**Tuning the volume per atom of TaNb3C2N2 (I4/mmm) by biaxial strain in the (001) plane**

The target is a volume per atom of 10.655 Å³ for TaNb3C2N2 (I4/mmm), with an accepted deviation of 0.010 Å³. The required biaxial strain in the (001) plane is found from a series of PBEsol calculations in the unnamed plane-wave code. Runs are restricted to the settings -1.5, -1, -0.5 and 0 %.

The first run is made at 0 % and gives 10.743 Å³.

Because stretching a crystal usually gives it more volume and the current value is too high, -0.5 % is chosen for the next run. It yields 10.656 Å³.

The target is met at -0.5 %, where the value is 10.656 Å³. The search required two runs.